At which pressure does the lattice parameter a of Ti2NbMoO8 (C2/m) come to 9.418 Å, within 0.004 Å? This is answered with PBEsol in Quantum ESPRESSO. The available runs are limited to 0, 2, 4 and 8 GPa.

At 8 GPa, the first run gives 9.368 Å. The next run uses 4 GPa and gives 9.397 Å. This choice follows from the last result, which was too low, and from the fact that pressure usually shortens the lattice parameters. A straight line through the last two points crosses the target at about 1.1 GPa. The run at 2 GPa, the nearest setting, gives 9.417 Å. That is within the tolerance, so no further run is needed.

The following table gives every run in this section, in the order in which it was carried out.

<table>
<tr><th>pressure (GPa)</th><th>a (Å)</th></tr>
<tr><td>8</td><td>9.368</td></tr>
<tr><td>4</td><td>9.397</td></tr>
<tr><td>2</td><td>9.417</td></tr>
</table>